### Tuning the minimum direct gap of GaAlP2 (P3m1) through the biaxial strain in the (0001) plane

We look for the biaxial strain in the (0001) plane that gives GaAlP2 (P3m1) a minimum direct gap of 1.403 eV, within 0.030 eV, using LDA calculations in CP2K. The available runs cover -2, -1, 0, +1 and +2 % and nothing in between.

At -2 %, the first calculation yields 1.819 eV.

The search began at one boundary of the settings, where the value proved too high. Moving to the only side left, it tries -1 % and finds 1.700 eV.

The result is closer, but not yet at the target, so we continue to +1 % and get 1.406 eV.

With the target reached within the tolerance, no further runs are needed. In total the search took three runs.